Question: which of 12 crystals that contain hafnium has a minimum direct gap of 3.7 eV, within 0.1 eV? The minimum direct gap is calculated for one candidate at a time, with PBEsol in VASP 6.6.1. Earlier calculations give the mean nearest-neighbour distance of each candidate:

```
candidate   structure  mean nearest-neighbour distance (Å)
HfSnS4           Pmmn                                2.466
Sr3Hf2TiO9     P4/mmm                                2.156
SrHf2PbO6       Fm-3m                                2.221
ZrHfTi2O8        Imm2                                1.965
Zr2HfSiO8          Cm                                1.917
HfTiN2F2        P-4m2                                2.089
Zr3HfSe8        I-42m                                2.634
BaHfS3           P4mm                                2.664
HfTiSn2O6        I4mm                                2.009
BaCaZrHfO6       Pmmm                                2.227
MgSc2HfO6          R3                                2.042
ZrHf2SiO8       I-42m                                1.880
```

Guide for the choice: in earlier results for crystals that contain hafnium, a larger mean nearest-neighbour distance mostly comes with a smaller minimum direct gap.

Run 1 is HfTiN2F2. Result: 2.4 eV. The result lies below the target. The next candidate therefore has a smaller mean nearest-neighbour distance: ZrHf2SiO8, at 1.880 Å, which gives 4.2 eV. By a straight-line estimate the target lies at a mean nearest-neighbour distance of about 1.938 Å. Next is Zr2HfSiO8 (1.917 Å), the closest left: 3.7 eV. It meets the target of 3.7 eV. This is the crystal sought.